The question is at which strain along a shortest lattice vector under uniaxial stress the mean nearest-neighbour distance of V2O5 (single layer) reaches 1.694 Å, within 0.001 Å. It is answered by PBE calculations in the unnamed plane-wave code. The runs are restricted to -1.5, 0, +1.5 and +3 %.

A first run at 0 % gives 1.697 Å. It is known that stretching a crystal usually moves its atoms apart. With the current value too high, the search was therefore moved to −1.5 %, which gave 1.694 Å. The result lies close enough to the target, and no further runs are needed. In total, two runs were made.